The task is to find the biaxial strain in the (0001) plane at which ReMo3S8 (P-6m2) has a volume per atom of 16.803 Å³, to within 0.040 Å³. The volume per atom is calculated with PBE+D3(BJ) in GPAW 26.7.0. The available settings are -3.6, -2.4, -1.2 and 0 %, and no other values can be run.

At -2.4 %, the first calculation gives 16.522 Å³. The value so far is too low. Since stretching a crystal usually gives it more volume, the next setting to try is 0 %, which gives 17.103 Å³. The linear estimate from the last two runs is about -1.2 %. The closest setting we can use is -1.2 %, and there the result is 16.809 Å³. This meets the target of 16.803 Å³ within the tolerance, and the search ends.

To close, the runs are gathered in one table, kept in the order in which they were made.

\begin{tabular}{lr}
\hline
strain (\%) & volume per atom (Å³) \\
\hline
-2.4 & 16.522 \\
0 & 17.103 \\
-1.2 & 16.809 \\
\hline
\end{tabular}